For GaAs (zinc blende), the share of As replaced by N was sought at which the Debye temperature equals 424.0 K to within 10.0 K, using UPET with PET-OMAD-S. The runs are restricted to the settings 0, 25, 50, 75 and 100 %.

An initial calculation at 25 % resulted in 353.5 K.
Being below the target, this value calls for a second run to show which way to go. At 75 %, 466.0 K was obtained.
Joining the last two results by a straight line puts the target at roughly 56 %. At 50 %, the nearest available setting, the result was 425.3 K.
This lies within the tolerance, and the search was completed.